Which of 10 point defects in crystals that contain cadmium has a change in volume per atom of 6.9 % within 0.1 %? Candidates are calculated one after the other with PBEsol in GPAW 26.7.0.

Values of distance to the site's neighbours for each candidate, from earlier calculations, are listed below.

| candidate | crystal structure | defect | mean distance to neighbours (Å) |
|---|---|---|---|
| CdSnP2 | I-42d | Bi-doped, cell of 32 atoms | 2.677 |
| CdCuSe2 | R3m | 12.5% Cl | 2.579 |
| CdHgSeS | R3m | In-doped, −1.5% biaxial strain in the (0001) plane, cell of 28 atoms | 2.528 |
| Cd2SeS | R3m | Bi-doped, −3% biaxial strain in the (0001) plane, cell of 28 atoms | 2.787 |
| ZnCd2Te2S | P3m1 | V-doped, cell of 24 atoms | 2.640 |
| CdAs2 | I4_122 | Na-doped, cell of 24 atoms | 2.829 |
| Be4CdAu3 | R3 | 25% Zn | 2.831 |
| ZnCdSe2 | P-4m2 | 12.5% Cu | 2.399 |
| ZnCd2HgS4 | P3m1 | Al-doped, cell of 32 atoms | 2.301 |
| MgCdTeS | R3m | In-doped, cell of 28 atoms | 2.692 |

For point defects in crystals that contain cadmium, earlier results indicate that a larger distance to the site's neighbours mostly goes with a larger change in volume per atom. The next candidate is chosen on this basis.

In-doped CdHgSeS is calculated first and gives 0.4 %. Too low. Moving to a larger distance to the site's neighbours, the next run is Be4CdAu3 with 25% Zn (distance to the site's neighbours 2.831 Å), with a result of 6.8 %. This crystal is the one sought, and the search ends.